TiSi2 (Fddd): matching a target density through the pressure

Our goal was a density of 4.152 g/cm³, within 0.006 g/cm³, for TiSi2 (Fddd). The question was which pressure gave this, and we found out by calculation with r2SCAN in GPAW 26.7.0. We restricted ourselves to 0, 1.5, 3 and 4.5 GPa, because no calculations could be carried out at any other setting.

At 0 GPa, the first calculation gave 4.107 g/cm³. We were too low at this stage. Since pressure raises the density, we moved to 1.5 GPa, on the side that should correct this. That run gave 4.149 g/cm³. That was close enough, and the search ended here.